# Screening crystals that contain sulfur for a required density

Using LDA in the unnamed code, we calculate the density of 15 crystals that contain sulfur one by one until we find a value within 0.2 g/cm³ of 5.6 g/cm³.

The table below gives the known mean atomic mass of each candidate.

```
candidate          mean atomic mass (u)
TaMo2SnS8 (P-6m2)                  62.3
ZrWS4 (P-6m2)                      67.2
Hf2CS2 (I4/mmm)                    86.6
Mg6TeSe3S2 (P3m1)                  47.9
Pb3TeS2 (Cmmm)                    135.6
WMoSe2S2 (P3m1)                    83.6
AlCuS2 (P6_3/mmc)                  38.7
ZrSnSe2S2 (P2/m)                   72.0
Cu2SnS3 (Cc)                       57.0
NbW3Se2S6 (P3m1)                   82.9
BaSeS (Cc)                         82.8
ZrSiGe2S8 (C2/m)                   43.4
GeSeS (P2/m)                       61.2
Ru2SbS (Pmm2)                      89.0
LiFeSeS (P3m1)                     43.5
```

We rely on a trend seen earlier for crystals that contain sulfur: where the mean atomic mass is higher, the density is mostly higher as well. This helps decide which candidate comes next.

Run 1: GeSeS, giving 5.0 g/cm³. Since the value is too low, the next choice is ZrWS4, whose mean atomic mass of 67.2 u is higher. It yields 5.9 g/cm³. According to a straight line through the two most recent results, the target corresponds to a mean atomic mass of about 65.2 u. The candidate closest to this value is TaMo2SnS8, with 62.3 u, and it produces 5.7 g/cm³. This is close enough to the target, and the search among the candidates ends here after three runs.